Finding the pressure that gives Sb3AsTe3Se3 (Cm) the wanted density

Task: find the pressure at which the density of Sb3AsTe3Se3 (Cm) reaches 6.4 g/cm³, within 0.1 g/cm³. Each trial is a PBE+D3(BJ) calculation in SIESTA 5.4.2. Runs can only be set up at the following settings: 0, 2, 4 and 6 GPa.

The first run, at 0 GPa, gives 6.1 g/cm³. So far the result is too low, and it is known that pressure raises the density. The search therefore continues with 4 GPa and obtains 6.7 g/cm³. A straight line through the last two runs reaches the target at about 2.0 GPa. The nearest available setting is 2 GPa, which gives 6.4 g/cm³. That is close enough to 6.4 g/cm³ to lie within the tolerance, so the search stops after three runs.